Finding the biaxial strain in the (0001) plane that gives MgZnSe2 (P3m1) a chosen maximum zone-centre phonon frequency without LO shift

For MgZnSe2 (P3m1), we look for the biaxial strain in the (0001) plane at which the maximum zone-centre phonon frequency without LO shift comes to 297.4 cm⁻¹, within 0.2 cm⁻¹. Each run is a calculation with vdW-DF-cx in SIESTA 5.4.2. Calculations are available only at the following settings: -1.6, -0.8, 0, +0.8 and +1.6 %.

A first run at +1.6 % yields 290.8 cm⁻¹. Since the first run already sat at one end of the range of settings and its value was too low, the remaining candidates all lie on one side of it. Of these, 0 % comes next, and it gives 297.9 cm⁻¹. The target lies between the results at 0 % and +1.6 %, so the next run is at +0.8 %, between the two. It gives 297.3 cm⁻¹. The result lies within the tolerance, so no further runs are needed. An interpolation between the runs places a value of exactly 297.4 cm⁻¹ at roughly +0.667 %.

All the runs discussed so far appear in the table below, listed in the order they were done.

| strain (%) | max. phonon at Γ, no LO shift (cm⁻¹) |
|---|---|
| 1.6 | 290.8 |
| 0 | 297.9 |
| 0.8 | 297.3 |